At which biaxial strain in the (10-10) plane does the mean nearest-neighbour distance of La2Se2S (P-6m2) reach 2.91 Å, within 0.01 Å? Calculations with PBE in CP2K answer this. The data set covers -2.4, -1.2, 0, +1.2 and +2.4 % and no other settings.

Run 1 is at 0 %. The result is 2.93 Å. The last value was too high. It is known that stretching a crystal usually moves its atoms apart. The next run therefore uses −1.2 %, and the result is 2.91 Å. The target is met within the tolerance. The search ends after two runs.